Which of the crystals that contain carbon has the wanted minimum direct gap

This search looks among 9 crystals that contain carbon for one with a minimum direct gap of 5.281 eV, within 0.200 eV. Candidates are calculated one by one with HSE03 in the unnamed plane-wave code. These calculations start from structures relaxed with a different method, PBEsol. For each candidate, the known mean atomic mass is shown in the table.

<table>
<tr><th>candidate</th><th>structure</th><th>mean atomic mass (u)</th></tr>
<tr><td>TiSiC2</td><td>P6_3mc</td><td>24.99</td></tr>
<tr><td>Sn3CO8</td><td>C2</td><td>41.34</td></tr>
<tr><td>HfSiC2</td><td>Cm</td><td>57.65</td></tr>
<tr><td>Ge3CO8</td><td>C2</td><td>29.82</td></tr>
<tr><td>HfSiC2</td><td>P6_3mc</td><td>57.65</td></tr>
<tr><td>Si3CO8</td><td>C2</td><td>18.69</td></tr>
<tr><td>AlCuC2O6</td><td>R-3</td><td>21.05</td></tr>
<tr><td>ZrSiC2</td><td>P6_3mc</td><td>35.83</td></tr>
<tr><td>CO2</td><td>P6_222</td><td>14.67</td></tr>
</table>

We choose candidates using a trend in earlier results for crystals that contain carbon. In these, the minimum direct gap is mostly smaller when the mean atomic mass is higher.

For CO2, the first candidate, the calculated minimum direct gap is 8.320 eV. This is too high, so the next candidate has a higher mean atomic mass: Ge3CO8, with 29.82 u. It gives 5.151 eV. The value fits the target within the tolerance. The search ends after two runs.